# Finding a given minimum direct gap within single layers that contain selenium

This search looks for a minimum direct gap of 0.67 eV, within 0.04 eV, among 10 single layers that contain selenium, calculating one candidate at a time with MS2 in GPAW 26.7.0. For each candidate, the mean nearest-neighbour distance from earlier calculations is as follows:

```
candidate,mean nearest-neighbour distance (Å)
TiSn2Se3S3,2.5296
ScSbTeSe2,2.8047
GaSbSe3,2.6642
GeSn2Se3S3,2.5112
ScInTeSe2,2.7559
ScBiTeSe2,2.8353
WMoSe4,2.5193
ScAsTeSe2,2.7308
GaIn3Se4,2.5709
ZrTeSe,2.7527
```

Among single layers that contain selenium, earlier results link a larger mean nearest-neighbour distance to a smaller minimum direct gap in most cases. The search uses this.

Candidate one is TiSn2Se3S3, at 0.92 eV. A larger mean nearest-neighbour distance should lower the result, so GaSbSe3 (2.6642 Å) follows and gives 1.27 eV. Against the rule of thumb, GaSbSe3 lands further from the target. The mean nearest-neighbour distance alone does not decide the outcome, and the search continues. A larger mean nearest-neighbour distance should lower the result, so ScSbTeSe2 (2.8047 Å) follows and gives 0.67 eV. That matches the target of 0.67 eV, so this is the crystal sought. The search ends after three runs.